## Tuning the elastic constant C11 of GaAs (zinc blende) by pressure

At which pressure does the elastic constant C11 of GaAs (zinc blende) reach 119.3 GPa, within 2.0 GPa? I answer this question with calculations using PBEsol in VASP 6.6.1. The available data are limited to the settings 0, 2, 4 and 8 GPa.

At 0 GPa, the starting point, the result is 109.8 GPa. I began at one end of the range of settings, and the result there was too low. All remaining candidates lie on the opposite side, so the second run uses 4 GPa. It gives 127.1 GPa. Drawing a straight line through the two most recent points, I expect the target at about 2.2 GPa. The nearest setting I can use is 2 GPa, giving 119.0 GPa. With this result inside the tolerance, no further runs are needed. The search took three runs.

The table below lists all the runs described above, in the order in which I made them.

\begin{tabular}{lr}
\hline
pressure (GPa) & C11 (GPa) \\
\hline
0 & 109.8 \\
4 & 127.1 \\
2 & 119.0 \\
\hline
\end{tabular}